## Adjustment of pressure for a prescribed lattice parameter a of ZnTe (zinc blende)

Calculations with bond-order in LAMMPS were used to determine the pressure at which the lattice parameter a of ZnTe (zinc blende) reaches 5.9386 Å, within 0.0060 Å. No settings other than 0, 1, 2, 3 and 4 GPa were considered in the calculations.

A first run is made at 2 GPa. It gives 5.9668 Å. The next run used 4 GPa, which gave 5.9143 Å. This setting was chosen on the side indicated by physics, since pressure usually shortens the lattice parameters and the preceding value was too high. The last two runs, joined by a straight line, place the target at about 3.1 GPa. At 3 GPa, the nearest setting available, 5.9397 Å is obtained. The target 5.9386 Å is thereby reached within the tolerance, and no further runs were made.